# Biaxial strain in the (001) plane as a means to set the density of AlInSbAs (Pmm2)

The target is a density of 4.799 g/cm³ ± 0.008 g/cm³ for AlInSbAs (Pmm2). The required biaxial strain in the (001) plane is found from PET-MAD-S 1.6 runs in UPET 0.3.1. Calculations are available only at -1.2, 0, +1.2 and +2.4 %.

Starting at 0 % gives 4.899 g/cm³. With the value too high, the next step follows from physics: stretching a crystal usually lowers its density. Hence +1.2 %, giving 4.846 g/cm³. A straight line through the last two runs reaches the target at about +2.3 %. The nearest available setting, +2.4 %, gives 4.795 g/cm³. With this result within tolerance, the search for 4.799 g/cm³ ends.